Which of 16 crystals of space group Pmmm has a density of 8.004 g/cm³, within 0.200 g/cm³? The density is calculated for one candidate at a time with PBE in VASP.

Each candidate's mean atomic mass, known in advance, is given below.

| candidate | mean atomic mass (u) |
|---|---|
| Ti2NbVS8 | 41.3 |
| MnFe2Co | 56.4 |
| Hf2SiGeTe8 | 123.2 |
| ZrTeO4F2 | 40.1 |
| Cd3SeC | 85.6 |
| Na3Cu3AsN | 43.6 |
| ZrVSi2 | 49.6 |
| HfTi3Si2Ge2 | 65.4 |
| NaAg3H4 | 43.8 |
| HfSi2GeO8 | 36.3 |
| TiAlCoPt | 82.2 |
| Al4CoNi2Rh | 48.4 |
| ZrNbSi2 | 60.1 |
| ZrTaSi2 | 82.1 |
| CaMnSO | 35.8 |
| Zr2Pb2N3F3 | 69.6 |

Among crystals of space group Pmmm, a higher mean atomic mass has mostly gone with a higher density in earlier results. The choice of candidates follows this rule.

TiAlCoPt is taken first and gives 9.696 g/cm³. Too high, so the search turns to a lower mean atomic mass, choosing ZrNbSi2 (60.1 u), which gives 5.852 g/cm³. A straight line through the last two results puts the target at a mean atomic mass of about 72.5 u. Of those left, Zr2Pb2N3F3 comes nearest (69.6 u) and gives 7.492 g/cm³. Too low, so the search turns to a higher mean atomic mass, choosing ZrTaSi2 (82.1 u), which gives 8.043 g/cm³. This meets the target of 8.004 g/cm³ within the tolerance, so the crystal is the one looked for.